Among 8 sheets that contain sulfur, we look for one with a minimum direct gap of 1.0 eV, to within 0.1 eV. Each candidate is calculated in turn, with r2SCAN in GPAW 26.7.0. The table lists the mean nearest-neighbour distance of each candidate, as known from earlier calculations.

```
candidate   mean nearest-neighbour distance (Å)
ZrSn2Se3S3                                2.591
Al4Se3S                                   2.402
PtS2                                      2.389
Sc2Pb2S5                                  2.712
TiSeS                                     2.465
TiPtSe2S2                                 2.407
HgSnS2                                    2.561
PdS2                                      2.174
```

For sheets that contain sulfur, earlier results suggest a simple rule: a larger mean nearest-neighbour distance mostly means a smaller minimum direct gap. We follow it here.

We begin with HgSnS2, which gives 0.6 eV.

Too low, so we move to a smaller mean nearest-neighbour distance and try TiSeS (2.465 Å), which gives 0.9 eV.

That is within the tolerance, so the search is over.